## Dependence of the band gap of LuScBr2O2 (P4mm) on biaxial strain in the (001) plane

This section finds the biaxial strain in the (001) plane giving LuScBr2O2 (P4mm) a band gap of 3.64 eV, within 0.01 eV, using PBE+D3(BJ) calculations in VASP. Runs exist for -3.6, -2.4, -1.2 and 0 % only. Other settings are not covered.

A first calculation at 0 % gives 3.49 eV. Result of the first run, at an extreme setting: too low. Settings on one side are therefore excluded, and −2.4 % is run next. It gives 3.61 eV. Continuing in the same direction, the run at −3.6 % gives 3.64 eV. That lies within the tolerance, so no further runs are made.